The question is which strain along [010] under uniaxial stress brings the uniaxial stress of AlGa2As3 (Imm2) to −0.9 GPa within 0.2 GPa. I calculate this with PBEsol+D3(BJ) in VASP. The available settings are -1.6, -0.8, +0.8 and +1.6 %, and I have no runs between them.

My first run is at −1.6 % and yields −1.9 GPa. So far the result is too low, and more stretching needs more tensile stress. I therefore tried +0.8 % next and got 0.9 GPa.

From a straight line through the last two points, the target should lie at about −0.74 %. The closest setting I can use is −0.8 %, and it gives −0.9 GPa. This meets the target: at −0.8 % the value is −0.9 GPa, after three runs.

I collect the runs from this section in the following table, in chronological order.

| strain (%) | uniaxial stress (GPa) |
|---|---|
| −1.6 | −1.9 |
| 0.8 | 0.9 |
| −0.8 | −0.9 |